The task was to set the share of Si replaced by Ge so that Si3N4 (Fd-3m) had a lattice parameter a of 8.1461 Å, within 0.0300 Å. Calculations with PBE in Quantum ESPRESSO answered it. The available settings were 0, 16.7, 66.7, 83.3 and 100 %. No others could be used.

The search began at 16.7 %, which gave 7.8797 Å. The value lay below the target. One run could not tell us which way to move. At 0 %, we got 7.7901 Å. A linear estimate put the target at about 66 %. The next run used 66.7 %, the nearest setting. Result: 8.1360 Å. This lay within the tolerance of the target, so we stopped.

The table below lists all runs in the order they were made.

```
share replaced (%),a (Å)
16.7,7.8797
0,7.7901
66.7,8.1360
```